This search aimed to find the strain along [001] under uniaxial stress that brings the mean nearest-neighbour distance of TaNb3Ga4O16 (C2) to 1.9310 Å, within 0.0006 Å. All runs used PET-OMat-S+D3(BJ) in UPET 0.3.1. Runs were only possible at -3.6, -2.4, -1.2 and 0 %.

Starting at 0 %, we obtained 1.9360 Å. Because stretching a crystal usually moves its atoms apart and the last result was too high, the next setting followed directly: −1.2 %. Its run gave 1.9313 Å. It lay within the tolerance, and the search stopped there.